We seek the pressure at which Li5Cl2F3 (R-3m) has a lattice parameter c of 37.119 Å, within 0.070 Å. The calculations use PET-OMAD-S+D3(BJ) in UPET 0.3.1. The available settings are 0, 1.5, 3 and 6 GPa. No others can be used.

At 0 GPa, the first run yields 37.726 Å.

The value so far is too high. We know that pressure usually shortens the lattice parameters. The next setting is therefore 1.5 GPa. It gives 37.416 Å.

Draw a straight line through the last two points. It meets the target near 2.9 GPa. At 3 GPa, the closest setting, we get 37.082 Å.

The result is close enough to 37.119 Å. No further run is needed.